# On the biaxial strain in the (0001) plane required for a given strain normal to the plane in In5BP2N4 (P3m1)

This page records a search for the biaxial strain in the (0001) plane that brings the strain normal to the plane of In5BP2N4 (P3m1) to 0.491 % (tolerance 0.100 %), using PBEsol as implemented in SIESTA 5.4.2. Runs can be carried out at -2, -1, +1 and +2 % and at no other settings.

The value obtained at +1 %, the starting point, is −0.534 %. So far the value is too low. It is known that a crystal that is stretched in a plane usually gets thinner across it. The search therefore continues with −2 %, and the result is 1.088 %. A linear estimate from the last two results places the target near −0.9 %, so the next run is made at −1 %, yielding 0.546 %. This result is close enough to the target, within the stated tolerance, and the search ends at this point.